We seek, among 10 crystals that contain hafnium, a crystal whose Young's modulus is 300.8 GPa to within 7.0 GPa. Each candidate is calculated in turn using MACE-MPA-0 in MACE.

The table lists the volume per atom of every candidate, taken from earlier calculations.

```
candidate	structure	volume per atom (Å³)
HfTaC	P3m1	14.96
ZrHfCrN3	P3m1	10.69
Hf4Al6AgAu	C2/m	17.62
HfCo	CsCl type	15.60
Hf4CN3	Pm-3m	11.74
Hf2NbCN2	I4mm	11.67
HfAl8Co4	I4/mmm	13.75
CsLaHf2O6	P4/mmm	14.49
KHf2BiO6	Amm2	14.52
ZrHf4N5	Immm	11.77
```

Earlier results for crystals that contain hafnium show that those with a larger volume per atom mostly have a lower Young's modulus. This guides the choice of the next candidate.

The first run concerns HfAl8Co4 and gives 209.7 GPa. The result is below target, so a smaller volume per atom is called for. Hf2NbCN2 has 11.67 Å³ and comes out at 365.3 GPa. Drawing a straight line through the last two points gives a target volume per atom of about 12.53 Å³. The candidate closest to this is ZrHf4N5, with 11.77 Å³. It yields 330.1 GPa. The search stops here after three runs. The rule and the data collected up to this point place the volume per atom of the wanted crystal between 11.77 Å³ and 13.75 Å³, and none of the remaining candidates falls in that range. Of all results, ZrHf4N5's value of 330.1 GPa came closest.